This section asks which strain along [1-100] under uniaxial stress gives SrCd2As2 (P-3m1) a minimum direct gap of 1.200 eV, within 0.008 eV, and answers it with r2SCANh calculations in VASP. The geometries come from an earlier relaxation with PBEsol. Calculations can be done at 0, +1, +2 and +3 % and at no other setting.

At +3 %, the first run gives 1.081 eV. A value that is too low at the outermost setting leaves a single direction open. The search therefore continues with +2 % and obtains 1.142 eV. By a linear estimate from the last two runs, the target lies at about +1.0 %. The next run is at +1 %, the nearest available setting, and gives 1.196 eV. This agrees with 1.200 eV to within the tolerance, and the search is complete.

All runs described in this section are collected in the following table in the order they were carried out.

| strain (%) | minimum direct gap (eV) |
|---|---|
| 3 | 1.081 |
| 2 | 1.142 |
| 1 | 1.196 |